I wanted to find the biaxial strain in the (010) plane at which Rb2K3Cl5 (C2/m) has a volume per atom of 28.16 Å³, give or take 0.08 Å³, and used PBEsol in VASP to get there. The only settings I can do runs at are -1.2, 0, +1.2 and +2.4 %.

I started at 0 % and got 27.52 Å³. The result so far is too low, and stretching a crystal usually gives it more volume. That points to +1.2 %, and the run there gave 27.91 Å³. A linear estimate from the last two runs gives roughly +2.0 %, so the next run was at +2.4 %, the closest I can do, with 28.30 Å³. Between the neighbouring settings +1.2 % and +2.4 %, the result crosses 28.16 Å³, yet both miss the tolerance. The best I have is +2.4 %, at 28.30 Å³. If you draw a straight line between the two, it reaches 28.16 Å³ at about +2.0 %.